The task was to find which of 10 point defects in crystals that contain silicon had a substitution energy of 2.037 eV, within 0.100 eV. The substitution energy was calculated with SevenNet-l3i5 in SevenNet for one candidate at a time.

Before the search began, we collected the change in volume per atom of each candidate from earlier calculations, as shown in the table.

```
candidate  crystal structure                      defect  change in volume (%)
NbSiC2                  P3m1  Zr-doped, cell of 36 atoms                 0.928
CoNi3Si2              Pmc2_1  As-doped, cell of 24 atoms                 1.783
W3Si4Ge2                C2/m  Sb-doped, cell of 27 atoms                 2.389
CdCu2SiS4             Pmn2_1  Sb-doped, cell of 32 atoms                 3.209
CoNi3Si8              P4/mmm  Fe-doped, cell of 48 atoms                -0.435
HfPtSi                  Pnma  Ag-doped, cell of 24 atoms                 0.667
Co3NiSi8                Pmmm  Cu-doped, cell of 24 atoms                 1.783
W3MoSi8                 Pmmm  Al-doped, cell of 24 atoms                 0.756
SnGeSiC                 P3m1  Sb-doped, cell of 36 atoms                 0.370
NbNiSi          half-Heusler  Fe-doped, cell of 24 atoms                 0.020
```

Among point defects in crystals that contain silicon, earlier results indicated that the substitution energy was mostly higher where the change in volume per atom was larger. The search was guided by this.

We started with Zr-doped NbSiC2, which gave -0.280 eV.

That was too low, so a crystal with a larger change in volume per atom came next: Sb-doped CdCu2SiS4, whose change in volume per atom was 3.209 %. It gave 1.975 eV.

This was the crystal in question, found after two runs.